The aim is to find the pressure at which FeC5O5 (C2/c) has a density of 1.98 g/cm³, within 0.01 g/cm³. Method: PET-OMat-S+D3(BJ) in UPET. The search is limited to 0, 0.5, 1 and 1.5 GPa, as runs at other settings are not possible.

The first run, at 0 GPa, gives 1.88 g/cm³. The current value is too low. It is known that pressure raises the density. This points to 0.5 GPa, and the run there gives 1.98 g/cm³. Close enough to the target. Search finished after two runs.